Target: a density of 3.22 g/cm³ for Li3CuO3 (P4_2/mnm), within 0.01 g/cm³. Variable: biaxial strain in the (001) plane. Method: PBE in VASP. Only the following settings are available: -3, -1.5, 0, +1.5 and +3 %.

The search begins at 0 %, with a result of 3.16 g/cm³. Because stretching a crystal usually lowers its density and the current value is too low, the next setting to try is -1.5 %. This yields 3.22 g/cm³. The tolerance is met. The search stops here.